We look for the pressure that brings the effective hole mass of SiCO4 (C222_1) to 1.69 mₑ, to within 0.02 mₑ, with PBE calculations run in GPAW. You can run the calculation at 0, 5, 10 and 15 GPa, but at no other setting.

We start at 0 GPa and obtain 2.01 mₑ. The first run used an end setting of the range and its result was too high, so only settings on one side remain. The next is 5 GPa, which gives 1.91 mₑ. A straight line through the last two results points to roughly 16.0 GPa. We take 15 GPa, the nearest setting available, and get 1.69 mₑ. The result is close enough to 1.69 mₑ, and the search ends here.